## Search over pressure for a target band gap in LiAlO2 (R-3m)

Calculations with PBE+D3 in SIESTA were used to determine at which pressure the band gap of LiAlO2 (R-3m) comes to 6.93 eV, within 0.07 eV. Runs are available at 0, 3, 6 and 12 GPa and at no other settings, which means the setting in question can only be one of these.

The search begins at 3 GPa, where the result is 6.53 eV. Being too low, this value calls for a second run to settle the direction, made at 0 GPa and giving 6.32 eV.

Drawing a straight line through the two most recent points puts the target at roughly 8.7 GPa, and the run at 6 GPa, the nearest available setting, yields 6.73 eV. The last step went in the right direction but not far enough, so the next run goes further, to 12 GPa, and gives 7.08 eV. The settings 6 GPa and 12 GPa sit next to each other and their results enclose 6.93 eV, but both fall outside the tolerance. Of the two, 12 GPa comes closest, at 7.08 eV. A straight line drawn between the results meets the target at roughly 9.4 GPa.